# Picking one of the crystals of four elements by its transverse speed of sound

The question here is which of 8 crystals of four elements has a transverse speed of sound of 3.5 km/s, within 0.1 km/s. The transverse speed of sound is calculated with PET-OMAD-S in UPET, one candidate at a time.

The table below lists the volume per atom for each candidate, taken from earlier calculations.

```json
[
  {"candidate": "Hf2WMoSi8", "structure": "Cmm2", "volume per atom (Å³)": 14.567},
  {"candidate": "AlGa2Cu3O6", "structure": "C2/m", "volume per atom (Å³)": 10.576},
  {"candidate": "ScNbGe2Te8", "structure": "Cm", "volume per atom (Å³)": 27.566},
  {"candidate": "MgZnCdS3", "structure": "C222_1", "volume per atom (Å³)": 22.043},
  {"candidate": "AlIn5AsP5", "structure": "P1", "volume per atom (Å³)": 24.917},
  {"candidate": "Al4SbP2N", "structure": "P-4m2", "volume per atom (Å³)": 18.934},
  {"candidate": "ScZnAlPd", "structure": "F-43m", "volume per atom (Å³)": 15.676},
  {"candidate": "ZrTiVN3", "structure": "I4mm", "volume per atom (Å³)": 10.011}
]
```

What helps here is that, for crystals of four elements, earlier results show a larger volume per atom mostly going with a lower transverse speed of sound. I picked candidates on that basis.

First came ScNbGe2Te8. Its transverse speed of sound came out at 1.6 km/s.

The result lies below the target. The next candidate was Hf2WMoSi8, with a smaller volume per atom of 14.567 Å³, and it gave 3.4 km/s.

That matches the target of 3.5 km/s within the tolerance, so this is the crystal I was looking for. It took two runs to find it.